Search for a target heat capacity at 300 K among crystals of two elements

Calculations with PET-OMAD-S in UPET are used to find, among 13 crystals of two elements, one whose heat capacity at 300 K equals 24.0 J/(K·mol of atoms) within 0.1 J/(K·mol of atoms). One candidate is calculated at a time. For reference, the mean nearest-neighbour distances of the candidates, taken from earlier calculations, are as follows.

| candidate | mean nearest-neighbour distance (Å) |
|---|---|
| PtBi2 (Pa-3) | 2.7759 |
| Al2Cu (I4/mcm) | 2.5096 |
| TiIr3 (Cu3Au type) | 2.7090 |
| AlCu3 (Cu3Au type) | 2.5667 |
| NbAs2 (C2/m) | 2.6019 |
| TaP (WC type) | 2.5194 |
| VRh3 (Cu3Au type) | 2.6537 |
| YPt3 (Cu3Au type) | 2.8709 |
| LiZn3 (P6_3/mmc) | 2.6469 |
| VSi2 (P6_222) | 2.4723 |
| Hg2Pt (P4/mmm) | 2.7753 |
| BP (zinc blende) | 1.9567 |
| AlSb (wurtzite) | 2.6615 |

For crystals of two elements, earlier results indicate that mean nearest-neighbour distance and heat capacity at 300 K mostly rise together. Candidates with a larger mean nearest-neighbour distance are therefore expected to have a higher heat capacity at 300 K.

YPt3 is taken first. Its heat capacity at 300 K comes out as 24.6 J/(K·mol of atoms). To bring the result down, a crystal with a smaller mean nearest-neighbour distance is chosen, namely PtBi2 at 2.7759 Å, and it yields 24.9 J/(K·mol of atoms). PtBi2 moved the result away from the target, showing that the mean nearest-neighbour distance is not all that matters. To bring the result down, a crystal with a smaller mean nearest-neighbour distance is chosen, namely TiIr3 at 2.7090 Å, and it yields 24.0 J/(K·mol of atoms). This value lies within the tolerance, which identifies the crystal sought. The search stops after three runs.